Here we have 10 crystals that contain iodine, and we want the one whose density is 5.10 g/cm³, give or take 0.10 g/cm³. The density of each candidate gets calculated with PET-OMAD-S in UPET, one after the other. What we have to start with is the mean atomic mass of each one:

| candidate | structure | mean atomic mass (u) |
|---|---|---|
| K6ICl5 | Cmmm | 44.9 |
| Ca6As2PI3 | C2/m | 66.8 |
| La3SiI5 | P-1 | 119.9 |
| RbI | rock salt | 106.2 |
| La3CI5 | P-1 | 118.1 |
| Na6CdI8 | Fm-3m | 84.4 |
| La3GeI5 | P-1 | 124.9 |
| NaI | rock salt | 74.9 |
| Ba4I7Cl | Pm | 122.8 |
| SrCaPI | Pmm2 | 71.4 |

We can lean on earlier results here. For crystals that contain iodine, a higher mean atomic mass mostly comes with a higher density.

1. The first candidate is SrCaPI, and it gives 2.87 g/cm³.
2. This undershoots. The search turns to La3GeI5, whose mean atomic mass is higher at 124.9 u. The result is 5.34 g/cm³.
3. Taking a straight line through the last two results, the target lands at a mean atomic mass near 119.7 u, so we try La3SiI5, at 119.9 u, and get 5.10 g/cm³.

So the search is over, since this crystal is the one being looked for.